We want the minimum direct gap of GeSe (single layer) to come to 0.89 eV, give or take 0.01 eV, by changing the biaxial strain in its plane. Each run is a calculation with LDA in GPAW. Only the following settings are available for runs: 0, +0.8, +1.6 and +3.2 %.

Starting at 0 %, we find 0.82 eV. An initial calculation at the limit of the range gave a value below the target. Only settings in one direction are therefore left, and +1.6 % follows with 0.96 eV.

If the value changes linearly, the target lies at about +0.80 %. So we take +0.8 %, the nearest setting, and find 0.89 eV. This result is close enough to the target of 0.89 eV, and we stop here after three runs.